Searching crystals with the Heusler structure for a given maximum zone-centre phonon frequency without LO shift

The search covers 14 crystals with the Heusler structure, looking for a maximum zone-centre phonon frequency without LO shift of 92.61 cm⁻¹ give or take 6.00 cm⁻¹. Each candidate is calculated in turn, with PBE in GPAW 26.7.0.

Values of volume per atom for the candidates come from earlier calculations and are given below.

| candidate | volume per atom (Å³) |
|---|---|
| CaInAu2 | 22.01 |
| AlFe2W | 12.60 |
| Ru2SiGe | 13.35 |
| RbKAu2 | 34.77 |
| TaV2W | 15.28 |
| LiInAg2 | 18.25 |
| Li2MgSn | 18.69 |
| Ni2AuSn | 14.94 |
| Mg2MnIn | 19.93 |
| LiAg2Ge | 16.65 |
| LiAg2Sb | 19.37 |
| Al2CoAg | 14.03 |
| Al2CoRu | 12.69 |
| V2RuRe | 13.81 |

Earlier results for crystals with the Heusler structure show that those with a larger volume per atom mostly have a lower maximum zone-centre phonon frequency without LO shift. This guides the choice here, though the rule is drawn from crystals with the Heusler structure only. The search starts with Li2MgSn, whose maximum zone-centre phonon frequency without LO shift comes out at 329.78 cm⁻¹. Above the target, so the search moves to a larger volume per atom. RbKAu2, with 34.77 Å³, gives 93.24 cm⁻¹. That result meets the target of 92.61 cm⁻¹, and the search stops after two runs.